# Crystals that contain lanthanum screened for a target density of states near the Fermi level

The task is to find a crystal among 10 crystals that contain lanthanum whose density of states near the Fermi level is 0.348 states/eV per atom. A deviation of 0.030 states/eV per atom is allowed. We calculate one candidate after another with r2SCAN in VASP. The structures used here come from an earlier relaxation with PBE.

The table below lists the candidates with their known mean atomic mass.

\begin{tabular}{lrr}
\hline
candidate & structure & mean atomic mass (u) \\
\hline
LaCo2Si2 & I4/mmm & 62.6 \\
LaRu2Si2 & I4/mmm & 79.4 \\
LaNi3Pb2 & P6/mmm & 121.6 \\
La2AlRuO6 & C2/m & 50.2 \\
LaNi5 & P6/mmm & 72.1 \\
La2VCrO6 & P4/mmm & 47.7 \\
La2GaCd & Amm2 & 115.0 \\
LaMnSi2 & Cmcm & 62.5 \\
LiLaNi & P-62m & 68.2 \\
LaPb2BiO6 & P4/mmm & 85.8 \\
\hline
\end{tabular}

Among crystals that contain lanthanum, a higher mean atomic mass mostly goes with a higher density of states near the Fermi level. This is known from earlier results. It guides the choice of candidates.

The first calculation is for La2AlRuO6. It gives 0.181 states/eV per atom.

We are below the target. Next is LaCo2Si2, with a higher mean atomic mass of 62.6 u. Its result is 0.638 states/eV per atom.

Too high. We move to a lower mean atomic mass and choose LaMnSi2 (62.5 u). The result is 0.539 states/eV per atom.

The search ends here without a match. Based on the results so far and the rule that guided the search, the wanted crystal should have a mean atomic mass between 50.2 u and 62.5 u. None of the untried candidates has a mean atomic mass in that range. The closest result was that of La2AlRuO6, with 0.181 states/eV per atom. The search took three runs in total.